Here the search runs over 16 films that contain gallium, seeking a band gap of 0.743 eV within 0.070 eV. We compute one candidate at a time, with LDA in VASP.

We already have the mean nearest-neighbour distance for each candidate from previous calculations:

```
candidate          crystal structure                     film  mean nearest-neighbour distance (Å)
Mn5Ga3Sn2(110)                     –   9 Å, Sn at the surface                                2.542
GaInSbAs(11-20)                 P3m1                    6.4 Å                                2.537
GaInSb2(100)                  Pmn2_1                    6.6 Å                                2.662
Ga3In2N5(110)                      –   8 Å, In at the surface                                1.946
LaGa3Pd(100)                   I-4m2                    8.5 Å                                2.585
GaBP2(11-20)                     R3m                    7.0 Å                                2.020
AlGa4P5(11-20)                   R3m                    3.8 Å                                2.267
GaInBiAs(11-20)                 P3m1                    6.5 Å                                2.536
GaN(110)                           –   8 Å, Ga at the surface                                1.884
Hf10Ga2Si3(101)                    –  10 Å, Ga at the surface                                2.683
Al3GaO6(0001)                      –   9 Å, Ga at the surface                                1.807
GaAs(10-10)                 wurtzite                    3.4 Å                                2.382
Ga2In2As3P(11-20)                R3m                    8.2 Å                                2.437
AlGaSbAs(11-20)                  R3m                    8.3 Å                                2.473
GaSb(110)                zinc blende                    6.4 Å                                2.623
Sc3Ga2N5(100)                   C2/m                   10.4 Å                                2.057
```

The choice is guided by what earlier results show for films that contain gallium, namely that a larger mean nearest-neighbour distance mostly comes with a smaller band gap. We start with Hf10Ga2Si3(101), whose band gap comes out as 0.000 eV. The result lies below the target. We therefore move to AlGaSbAs(11-20), with a smaller mean nearest-neighbour distance of 2.473 Å, and obtain 0.739 eV. This is the crystal we were looking for, and the search ends here.